Picking a crystal by its volume per atom from crystals of space group I-42d that contain sulfur

The question is which of 15 crystals of space group I-42d that contain sulfur has a volume per atom of 27.11 Å³, to within 0.40 Å³. To answer it, we calculate the volume per atom candidate by candidate, using HSE06 in VASP 6.6.1. We already have the mean atomic mass for all candidates, as listed here:

| candidate | mean atomic mass (u) |
|---|---|
| SnS2 | 60.94 |
| NaGaS2 | 39.21 |
| InAgS2 | 71.70 |
| Cd2TeS | 96.12 |
| LiAlS2 | 24.51 |
| LiGaS2 | 35.20 |
| GeS2 | 45.58 |
| CuBS2 | 34.62 |
| CuInS2 | 60.62 |
| KGaS2 | 43.24 |
| Cd2SeS | 83.96 |
| Ga2GeS | 61.03 |
| NaInS2 | 50.48 |
| MgHgS2 | 72.25 |
| GaCuS2 | 49.35 |

Earlier results tell us something useful about crystals of space group I-42d that contain sulfur: when the mean atomic mass is higher, the volume per atom is mostly larger as well. This guides which candidate we pick. For LiGaS2, the first one we try, the volume per atom is 19.99 Å³. Since the result is too low, the next candidate should have a higher mean atomic mass. We take InAgS2 (71.70 u) and get 24.80 Å³. The linear estimate from the last two results is a mean atomic mass of about 89.23 u. Among those left, Cd2SeS is nearest at 83.96 u, and its result is 27.21 Å³. The result for Cd2SeS is 27.21 Å³, which meets the target. We can stop here, after three runs.